### Search among films with (11-20) faces that contain silicon for a specified work function

This section describes a search among 12 films with (11-20) faces that contain silicon for a work function of 4.62 eV (tolerance 0.06 eV). Candidates were calculated sequentially with PBEsol in VASP 6.6.1.

Earlier calculations provide the mean nearest-neighbour distance for every candidate. These values are collected in the following table.

| candidate | crystal structure | film | mean nearest-neighbour distance (Å) |
|---|---|---|---|
| Si7C(11-20) | R3m | 9.1 Å | 2.16 |
| SrAl2Si2(11-20) | P-3m1 | 6.3 Å | 2.61 |
| MgAl2Si2(11-20) | P-3m1 | 6.1 Å | 2.55 |
| CoPtSi4(11-20) | R-3m | 5.8 Å | 2.29 |
| Mg4SiGe(11-20) | R-3m | 6.7 Å | 2.71 |
| Ni2MoSi3(11-20) | R3m | 5.6 Å | 2.30 |
| Ce2NiSi3(11-20) | P-6m2 | 8.1 Å | 2.48 |
| SiC2(11-20) | P-3m1 | 5.8 Å | 1.57 |
| Si3C(11-20) | P3m1 | 5.1 Å | 1.95 |
| VCoNiSi3(11-20) | R3m | 7.6 Å | 2.27 |
| BaSi2(11-20) | P6/mmm | 4.1 Å | 2.68 |
| SrAlSi(11-20) | P-6m2 | 4.2 Å | 2.67 |

Among films with (11-20) faces that contain silicon, a larger mean nearest-neighbour distance has in earlier results mostly gone with a smaller work function. The selection of candidates was guided accordingly.

The calculation for BaSi2(11-20), the first candidate, gives 3.33 eV. The value lies below the target. The next candidate, Si7C(11-20), has a smaller mean nearest-neighbour distance of 2.16 Å and yields 4.95 eV. Joining the last two points by a straight line suggests a mean nearest-neighbour distance of roughly 2.27 Å. We therefore calculated VCoNiSi3(11-20) (2.27 Å), the closest of those left, obtaining 4.72 eV. The last two results, connected by a straight line, point to a mean nearest-neighbour distance of around 2.32 Å. Of those remaining, Ni2MoSi3(11-20) lies nearest at 2.30 Å and yields 4.59 eV. Its value matches the target of 4.62 eV within the tolerance, so this is the crystal being looked for.